A search for a target volume per atom of Ba2SnPbO6 (P4/mmm) by adjusting the pressure

At which pressure does the volume per atom of Ba2SnPbO6 (P4/mmm) come to 14.046 Å³, within 0.050 Å³? This is answered with calculations using PBEsol in VASP. At settings other than 0, 2.5, 5 and 10 GPa, no runs could be done.

The first run, at 0 GPa, gives 14.977 Å³. Up to this point the value was too high. It is known that pressure lowers the volume per atom, so the search moved to 2.5 GPa and obtained 14.700 Å³. A linear estimate based on the last two runs points to about 8.4 GPa. We therefore run at 10 GPa, the closest available setting, and obtain 14.030 Å³. The result lies close enough to 14.046 Å³ to count as a match, and the search stopped here.